**Identifying a crystal with a prescribed band gap among crystals that contain gallium**

Which of 10 crystals that contain gallium has a band gap of 1.0 eV, within a tolerance of 0.1 eV? To answer this, the band gap of individual candidates is calculated in turn with B3LYP in VASP. The calculations were performed on crystal structures that had first been relaxed with PBEsol.

The table below gives the mean atomic mass of the candidates, known before the search begins.

| candidate | structure | mean atomic mass (u) |
|---|---|---|
| AlGa2As3 | Imm2 | 65.2 |
| AlGaInN3 | P3m1 | 42.3 |
| GaCd2AgS4 | Pmn2_1 | 66.3 |
| AlGaIn2P4 | R3m | 56.3 |
| AlGaAsP | Pmm2 | 50.7 |
| Ga3SbAs2 | I-4m2 | 80.1 |
| YScGaN3 | P3m1 | 40.9 |
| GaAl3N4 | P-4m2 | 25.8 |
| YSc2Ga3N6 | Cm | 39.3 |
| AlGa3O6 | R3 | 33.2 |

Earlier results for crystals that contain gallium show that those with a higher mean atomic mass mostly have a smaller band gap. This tendency guides the choice of candidates here.

1. As the first candidate, YSc2Ga3N6 is calculated, yielding a band gap of 3.0 eV.
2. Since the result exceeds the target, the next candidate is chosen with a higher mean atomic mass. This is GaCd2AgS4, with a mean atomic mass of 66.3 u, and its calculation yields 2.5 eV.
3. To lower the result, a candidate with a higher mean atomic mass is selected, namely Ga3SbAs2 (80.1 u). It yields 1.0 eV.

Ga3SbAs2 meets the target with 1.0 eV, after three runs.